The task is to find the pressure at which the Fermi velocity of Cu (fcc) reaches 10.967 ×10⁵ m/s, within 0.005 ×10⁵ m/s. PBE calculations in GPAW provide the answer. The setup permits calculations at 0, 1.5, 3, 4.5 and 6 GPa and at no other settings.

At 0 GPa, the first run yields 10.864 ×10⁵ m/s.

Because the first run sits at an end of the range and falls short, the search continues on the one remaining side. Setting 3 GPa follows and yields 10.917 ×10⁵ m/s.

A straight line through the last two runs reaches the target at about 5.8 GPa. The nearest available setting is 6 GPa, which gives 10.968 ×10⁵ m/s.

This lies within the tolerance around the target of 10.967 ×10⁵ m/s, so the search stops after three runs.